At which biaxial strain in the (0001) plane does the density of GaAlN2 (R-3m) reach 5.639 g/cm³, within 0.020 g/cm³? This is answered here by calculations with PBEsol in VASP. Calculations are available only at the following settings: -2, -1, 0, +1 and +2 %.

The first run, at 0 %, gives 5.849 g/cm³.

The value so far is too high. Since stretching a crystal usually lowers its density, the next setting to try is +1 %, which gives 5.749 g/cm³.

The last two results, joined by a straight line, reach the target at about +2.1 %. Taking the nearest available setting, +2 %, gives 5.651 g/cm³.

That result is close enough to the target of 5.639 g/cm³, and no further runs are needed.

For reference, the runs described in this section are listed below in the order they were performed.

| strain (%) | density (g/cm³) |
|---|---|
| 0 | 5.849 |
| 1 | 5.749 |
| 2 | 5.651 |